We ask at which share of As replaced by Bi the mean nearest-neighbour distance of Cd2Ge2As3P (C2) reaches 2.4306 Å, within 0.0060 Å, and answer with PBEsol calculations in VASP 6.6.1. Runs are available at 0, 33.3, 66.7 and 100 % and at no other setting.

The search begins at 66.7 %, which gives 2.5261 Å.

Too high so far. Lacking a direction from a single run, we calculate at 100 % and obtain 2.5507 Å.

The value moves away from the target, so the next run lies on the other side, at 0 %, and yields 2.4335 Å.

This is within the tolerance, so the search ends.